Finding the pressure at which TiTaMo6 (P4/mmm) reaches a target density

Calculations with PET-MAD-S 1.6 in UPET were used to determine the pressure at which TiTaMo6 (P4/mmm) attains a density of 10.44 g/cm³, within 0.02 g/cm³. Only the settings 0, 1.5, 3 and 6 GPa are accessible in the present set of runs.

The first run, at 6 GPa, gives 10.81 g/cm³. At this stage the result was too high. It is known that pressure raises the density, so 1.5 GPa was chosen next, giving 10.54 g/cm³.

From a straight line through the two most recent points, the target lies at roughly −0.2 GPa. At 0 GPa, the closest setting available, we obtain 10.45 g/cm³. No further settings were tried, as this value falls within the tolerance. The search thus required three runs.

The runs described above are listed below in the order in which they were performed.

\begin{tabular}{lr}
\hline
pressure (GPa) & density (g/cm³) \\
\hline
6 & 10.81 \\
1.5 & 10.54 \\
0 & 10.45 \\
\hline
\end{tabular}